Finding the biaxial strain in the (100) plane that gives Sr2Al2GaGe (Pmm2) a target mean nearest-neighbour distance

The goal is the biaxial strain in the (100) plane that brings the mean nearest-neighbour distance of Sr2Al2GaGe (Pmm2) to 2.7924 Å, within 0.0020 Å. We calculate with PBEsol in GPAW 26.7.0. For this question, the data set offers runs at -0.75, 0, +0.75 and +1.5 % and nowhere else.

We start at 0 % and obtain 2.8060 Å. So far the result is too high. Because stretching a crystal usually moves its atoms apart, the next run uses -0.75 % and obtains 2.7925 Å. The target, 2.7924 Å, is reached within the tolerance, and the search stops.